# Search for a target Young's modulus among crystals that contain aluminium

Calculations with PET-OMat-S in UPET 0.3.1, carried out for one candidate at a time, are used to find which of 13 crystals that contain aluminium has a Young's modulus of 59 GPa within 10 GPa.

Earlier calculations give the formation energy of each candidate, as listed in the following table.

```
candidate             formation energy (eV/atom)
AlNi4CuSe8 (F-43m)                       -0.3260
TiTaAl2Co4 (P4/mmm)                      -0.4601
AlGa2In5Te8 (C2)                         -0.2616
Al6Co2Ni2CuPt (Pmm2)                     -0.6028
Al4InAs2P3 (R3m)                         -0.4803
Sc2AlN3 (P-3m1)                          -1.6717
Al3As2N (I-4m2)                          -0.5076
Sc3Al2InN6 (Cm)                          -1.2342
YAlIn2N4 (C2/m)                          -0.5011
Sr2Al5Ga3 (P2)                           -0.3143
Ti2NbAl8 (Cm)                            -0.3496
Al2Pt (I4/mcm)                           -0.7149
AlGa3InAs5 (R3m)                         -0.3245
```

Among crystals that contain aluminium, a higher formation energy has in earlier results mostly gone together with a lower Young's modulus, and the selection follows this relation.

The first candidate is Al3As2N, with a Young's modulus of 137 GPa.

As the result exceeds the target, the next candidate has a higher formation energy. This is Sr2Al5Ga3, at -0.3143 eV/atom, which gives 61 GPa.

This crystal thus meets the target of 59 GPa within the tolerance and ends the search after two runs.